Aim: to find which of 9 crystals of space group P3m1 has a formation energy of -2.7697 eV/atom, within 0.0400 eV/atom. The formation energy is calculated with MACE-MPA-0 in MACE, one candidate at a time. The mean nearest-neighbour distance of each candidate is known from earlier calculations and is listed below.

| candidate | mean nearest-neighbour distance (Å) |
|---|---|
| Hf2SiGeO8 | 1.77 |
| InCuAu | 2.69 |
| AlGa4InAs6 | 2.50 |
| Si4GeSn | 2.43 |
| HfV2SiC2 | 2.19 |
| Ta3NbN4 | 1.96 |
| NbSi3Ge2C2 | 2.12 |
| GaIn2As3 | 2.59 |
| Al2InP3 | 2.41 |

Earlier results for crystals of space group P3m1 show that those with a larger mean nearest-neighbour distance mostly have a higher formation energy. This guides the choice of candidates.

Candidate 1: HfV2SiC2. Result: -0.4694 eV/atom.

Above target. Next: Hf2SiGeO8, smaller mean nearest-neighbour distance (1.77 Å). Result: -2.7737 eV/atom.

That identifies the crystal in question, and the search stops here.